**Picking one of the films with (11-20) faces by its surface energy**

Which crystal should we pick? The candidates are 10 films with (11-20) faces. The goal is a surface energy of 0.643 J/m², within 0.050 J/m². We compute the surface energy of each candidate separately, with PBE in GPAW 26.7.0.

Earlier calculations give the mean nearest-neighbour distance of each candidate. They are listed below.

```
candidate          crystal structure    film  mean nearest-neighbour distance (Å)
SiSnC2(11-20)                   P3m1   6.7 Å                               1.9358
ZnSnN2(11-20)                  P-6m2   5.5 Å                               2.0693
Si3Ge4C(11-20)                  P3m1   3.8 Å                               2.1822
In2Bi(11-20)                P6_3/mmc  11.0 Å                               3.2348
Si3C(11-20)                      R3m   5.1 Å                               1.9899
In3AsP2(11-20)                  P3m1   8.5 Å                               2.5690
TaNbC2(11-20)                  P-6m2   9.2 Å                               2.1662
SrZn2As2(11-20)                P-3m1   6.4 Å                               2.6201
AlGa3SbAs3(11-20)               P3m1   4.1 Å                               2.4618
Na3BrCl2(11-20)                P-6m2   4.0 Å                               2.6698
```

We can use a trend seen in films with (11-20) faces. Those with a larger mean nearest-neighbour distance mostly have a lower surface energy. Our first calculation is for ZnSnN2(11-20). It gives 0.900 J/m². Above the target, so the next candidate should have a larger mean nearest-neighbour distance. Si3Ge4C(11-20), at 2.1822 Å, gives 0.621 J/m². We have found the crystal we were looking for. The search is over.